Our aim is a crystal with a mean nearest-neighbour distance of 2.1603 Å, within 0.0100 Å, among 9 crystals that contain carbon. We calculate candidates one after the other with PET-OMAD-S in UPET.

The following table gives the known mean atomic mass for each candidate.

```
candidate,mean atomic mass (u)
Si3C (R3m),24.07
Ta2CN (C2/m),96.98
TaNb4C5 (P-6m2),61.26
NbAlWC (P6_3mc),78.93
Zr2Si3Sn2C3 (P3m1),54.02
Na2Mg2TeC (Pmm2),39.03
ZrHfC (R3m),93.91
NbSi3Ge2C2 (Cm),43.31
Ti2VC2N (P-3m1),30.78
```

Among crystals that contain carbon, a higher mean atomic mass mostly goes with a larger mean nearest-neighbour distance, according to earlier results. The search uses this to pick candidates.

We start with NbSi3Ge2C2, which gives 2.0412 Å. Too low. We therefore turn to TaNb4C5, whose mean atomic mass is higher at 61.26 u, and obtain 2.2522 Å. By linear estimate from the last two results, the target lies near a mean atomic mass of 53.44 u. The closest remaining candidate, Zr2Si3Sn2C3 at 54.02 u, gives 2.1268 Å. After three runs, the search stops here. The results point to a mean atomic mass between 54.02 u and 61.26 u for the wanted crystal, yet no untried candidate lies in that interval. The nearest value comes from Zr2Si3Sn2C3, with 2.1268 Å.